This search went through 8 crystals of space group P4/nmm to find one with a density of states at the Fermi level of 1.278 states/eV per atom, within 0.030 states/eV per atom, with the density of states at the Fermi level obtained for each candidate in turn from PBEsol calculations in VASP 6.6.1. We started from the volume per atom of the candidates, which earlier calculations had already provided, as given below.

```
candidate  volume per atom (Å³)
TiGe                      15.94
TiCo                      12.97
TiAg                      16.58
TiNi                      13.13
PtSi                      14.33
NiCu                      10.82
ZrPbS                     21.43
TiCu                      13.83
```

The choice of the next candidate followed earlier results for crystals of space group P4/nmm, in which a larger volume per atom was mostly accompanied by a lower density of states at the Fermi level.

1. TiGe was taken first, and its density of states at the Fermi level came out at 0.620 states/eV per atom.
2. The value fell short of the target, so the search turned to a crystal with a smaller volume per atom, TiCo at 12.97 Å³. The result was 1.085 states/eV per atom.
3. The last two results, joined by a straight line, suggested a volume per atom of about 11.74 Å³. The next run was therefore for NiCu, at 10.82 Å³, and gave 1.295 states/eV per atom.

That result matched 1.278 states/eV per atom within the tolerance, so the search stopped after three runs.